Our task is to find the strain along [010] under uniaxial stress at which Ge3SnO8 (Immm) has a band gap of 1.23 eV, within 0.01 eV. Calculations with PBEsol, run in VASP 6.6.1, will answer it. We can carry out runs at -0.8, 0, +0.8 and +1.6 % and at no other settings.

Our first calculation is made at 0 %. It gives 1.19 eV. The value is too low, but from one run we cannot tell the direction. So we try +1.6 %, which gives 1.10 eV.

A straight line through the last two runs reaches the target at about -0.71 %. The nearest setting available is -0.8 %, which gives 1.23 eV. This result lies within the tolerance, which completes the search.